The task was to find which of 8 crystals that contain manganese has a longitudinal speed of sound of 5.557 km/s, within 0.070 km/s. The longitudinal speed of sound was calculated for one candidate at a time with PET-OMat-S in UPET. Earlier calculations had given the following values of mean nearest-neighbour distance for the candidates.

```
candidate	structure	mean nearest-neighbour distance (Å)
MnFeNi9Pt	Amm2	2.4864
Mn2ZnAl	P4/mmm	2.6205
Mn5HgTe4Se2	P3m1	2.6643
MnInGe	P4/nmm	2.6258
MnFeCo2	Pmmm	2.4560
Mn2Co2N	P4/mmm	2.0193
MnNi6Pt	Fm-3m	2.5514
KLiMnS2	I-4m2	2.6461
```

For crystals that contain manganese, earlier results indicated that the longitudinal speed of sound was mostly lower where the mean nearest-neighbour distance was larger. The search made use of this.

Run one was done for KLiMnS2 and gave 4.097 km/s.

Too low. The next candidate, MnFeNi9Pt, had a smaller mean nearest-neighbour distance (2.4864 Å) and gave 5.505 km/s.

This crystal matched the requirement, and the search ended after two runs.